This memo covers a search through 15 crystals of space group I4/mmm for a maximum zone-centre phonon frequency without LO shift of 1495.6 cm⁻¹, with a tolerance of 60.0 cm⁻¹. I run PBEsol calculations in the unnamed code on one candidate at a time. For each candidate, the mean nearest-neighbour distance is known from earlier calculations:

| candidate | mean nearest-neighbour distance (Å) |
|---|---|
| Ba2PbO4 | 2.259 |
| CaC2 | 1.686 |
| AlFe7 | 2.409 |
| V3Ni2 | 2.488 |
| Ta8W | 2.803 |
| HfRu2Si2 | 2.476 |
| Ta2NbC3 | 2.205 |
| ZrCr2N3 | 2.026 |
| Cu2PtRh | 2.605 |
| CaCu2Sn2 | 2.724 |
| TaW5Mo2 | 2.737 |
| Ag2BC2 | 1.764 |
| YC2 | 1.675 |
| BaMg4 | 3.165 |
| Al3W | 2.695 |

Earlier results for crystals of space group I4/mmm show that those with a larger mean nearest-neighbour distance mostly have a lower maximum zone-centre phonon frequency without LO shift. This relation guides the choice among the candidates.

The first calculation, for CaC2, gives a maximum zone-centre phonon frequency without LO shift of 1864.7 cm⁻¹. The value lies above the target, which points to a larger mean nearest-neighbour distance. The next candidate is ZrCr2N3, with 2.026 Å, and it yields 631.0 cm⁻¹. From the last two runs, a straight line reaches the target at a mean nearest-neighbour distance of about 1.788 Å. I took Ag2BC2 (1.764 Å), the nearest one left, and got 1463.4 cm⁻¹. This is the crystal I was looking for, so the search ends here.